### Finding the share of Ga replaced by Al that gives Zn3Ga2O6 (R3m) a chosen mean nearest-neighbour distance

This part searches for a value of the share of Ga replaced by Al that brings the mean nearest-neighbour distance of Zn3Ga2O6 (R3m) to 1.947 Å. Results within 0.002 Å count as a match. The method is SevenNet-l3i5, and the program is SevenNet 0.13.0. The set of possible settings is 0, 25, 50, 75 and 100 %, and no others can be run.

The first run, at 0 %, gives 1.980 Å. A value above the target at the end of the range leaves only one direction open. The run with 25 % comes next and gives 1.970 Å. Following a straight line through the last two points, the target lies near 82 %. The next run is therefore at 75 %. It gives 1.952 Å. I drew a straight line through the last two results. It meets the target at about 89 %. The nearest setting is 100 %, which gives 1.947 Å. This value is close enough to 1.947 Å. No further runs are needed.